Finding the pressure for a set maximum zone-centre phonon frequency without LO shift in AlGa2InSb4 (Pmm2)

Here, PBEsol calculations in the unnamed plane-wave code locate the pressure that gives AlGa2InSb4 (Pmm2) a maximum zone-centre phonon frequency without LO shift of 318.2 cm⁻¹ to within 2.0 cm⁻¹. Only the settings 0, 2, 4 and 6 GPa are available for this search.

The first run, at 2 GPa, gives 332.0 cm⁻¹. The result lies above the target. A second run at 0 GPa shows the direction and gives 319.6 cm⁻¹. This meets the target of 318.2 cm⁻¹ within the tolerance, so no further run follows.